**Candidates from crystals that contain scandium with a required band gap**

This search goes through 14 crystals that contain scandium to find one with a band gap of 3.2 eV within 0.1 eV. The calculations use PW91 in SIESTA, one crystal at a time. Before these calculations, all structures were relaxed with PBE.

Known values of the mean atomic mass for the candidates are collected in this table.

| candidate | mean atomic mass (u) |
|---|---|
| ScAlGaInS6 (R3) | 44.88 |
| YScInN3 (P-3m1) | 48.45 |
| Sc2AlGaS6 (R3) | 37.90 |
| Sc2AlGaO6 (R3) | 28.26 |
| ScAl2GaN4 (Pm) | 28.08 |
| SrSc2SnO6 (R32) | 39.22 |
| ScNbSi2 (Pmc2_1) | 48.51 |
| ScTiN2 (Pmmn) | 30.21 |
| ScPb2BiO6 (P4/mmm) | 76.43 |
| ScAl2GaIn2N6 (Cm) | 40.19 |
| LaYSc2O6 (P-3m1) | 41.37 |
| YScO3 (R-3c) | 36.37 |
| Sc3Al2Ga2InO12 (R3) | 31.75 |
| Sc5In3N8 (Pmm2) | 42.58 |

Among crystals that contain scandium, a higher mean atomic mass has mostly gone together with a smaller band gap in earlier results. The search uses this as a guide.

The search begins with SrSc2SnO6. Its calculated band gap is 1.3 eV. That is below the target, so we choose ScAl2GaN4, whose mean atomic mass of 28.08 u is lower. It gives 3.2 eV. This crystal therefore meets the requirement, which completes the search.